The mean nearest-neighbour distance of Sc (hcp) is to reach 3.155 Å, within 0.002 Å, by choice of the thickness of a film with (10-10) faces. Runs use PBE in VASP. No settings other than 8.6, 11.5, 14.4 and 17.2 Å are available for runs.

The search starts at 14.4 Å, with a result of 3.169 Å.

Too high, with no direction known from one run. A second run at 17.2 Å yields 3.176 Å.

Wrong direction. The next run, at 11.5 Å on the other side, gives 3.154 Å.

This meets the target within the tolerance. The search ends after three runs.